## Searching crystals of space group P4mm for a wanted formation energy

To find which of 11 crystals of space group P4mm comes within 0.09 eV/atom of a formation energy of -0.64 eV/atom, I ran PBEsol in VASP 6.6.1 for one candidate at a time.

The mean nearest-neighbour distance for each candidate, from earlier calculations:

```
candidate    mean nearest-neighbour distance (Å)
Co8Sb3As                                    2.45
Ta3Nb3CN5                                   2.19
Fe3PdPt                                     2.58
ZrTiSn2O6                                   2.02
CaZrTiPbO6                                  2.05
ScZrMnCo                                    2.69
Cr2Cu2AsP                                   2.37
NaLiAg2Se2                                  2.77
Ni3Pt2MoSi6                                 2.36
BaYMnCuO5                                   2.05
Ni2Pt2SiGe                                  2.34
```

The choice of candidates rests on earlier results for crystals of space group P4mm: those with a larger mean nearest-neighbour distance mostly have a higher formation energy. First candidate: ZrTiSn2O6, giving -2.44 eV/atom. Since the value is too low, the next choice is Co8Sb3As, whose mean nearest-neighbour distance is larger at 2.45 Å. The result is 0.01 eV/atom. A straight line through the last two results puts the target at a mean nearest-neighbour distance of about 2.34 Å. Of those left, Ni2Pt2SiGe comes nearest (2.34 Å), and it gives -0.56 eV/atom. That meets the target of -0.64 eV/atom, and the search stops after three runs.